To find the biaxial strain in the (0001) plane at which MgGeN2 (P3m1) has a mean nearest-neighbour distance of 1.871 Å (within 0.002 Å), I ran r2SCAN calculations in VASP. We can run the calculations at -3, -1.5, 0, +1.5 and +3 % and at no other setting.

I started at +3 %, which gives 1.903 Å. So far the value is too high. The next setting follows from the fact that stretching a crystal usually moves its atoms apart, which points to 0 %. Its result is 1.881 Å. From the last two runs, a linear estimate lands at about -1.4 %. At -1.5 %, the closest setting available, the result is 1.870 Å. That is within the tolerance, so the search stops here.